## Volume per atom of Zr3Hf2Se10 (C2/m) as a function of strain along [010] under uniaxial stress

For Zr3Hf2Se10 (C2/m), the strain along [010] under uniaxial stress that gives a volume per atom of 21.137 Å³ within 0.009 Å³ is determined with PET-OMAD-S, using UPET. The available settings are limited to -0.75, 0, +0.75 and +1.5 %.

The search is started at 0 %, where 21.165 Å³ is obtained.

The value obtained so far is too high. Since stretching a crystal usually gives it more volume, -0.75 % was run next, and 21.119 Å³ was obtained. Neither -0.75 % nor 0 % gives a result within the tolerance, although the target of 21.137 Å³ lies between them and no setting exists between the two. The best of them is -0.75 %, at 21.119 Å³. A straight line between their results meets 21.137 Å³ at about -0.46 %.